Using PBE in GPAW, we calculate the band gap of 11 crystals that contain arsenic one after the other until one of them comes within 0.03 eV of 0.94 eV. All structures used here were first relaxed with PBEsol.

The table below lists the mean atomic mass of each candidate, which is already known.

```
candidate,structure,mean atomic mass (u)
Ga3Sb3As4P2,Cm,78.01
Al2In2SbAs3,Pm,78.77
GaIn2As2P,Cm,80.03
Pb4As2O,I4/mmm,142.09
Cs4NiAs2Cl12,R-3m,61.35
Al6Sb2AsP3,Pm,47.77
Al2Ga4As5P,P3m1,61.54
Al2InAs3,P3m1,65.59
TaNb3Bi2As2,Cm,128.43
AlInB10As12,Cm,47.87
AlGa7As6P2,R3,64.16
```

In crystals that contain arsenic, as earlier results show, the band gap mostly decreases as the mean atomic mass becomes higher. This served as our guide in the search. Our first candidate, Al2InAs3, gives a band gap of 0.87 eV. The last result falls short, so we go to Cs4NiAs2Cl12, where the mean atomic mass is lower (61.35 u). The calculation gives 0.93 eV. Since this crystal meets the target, we stop here.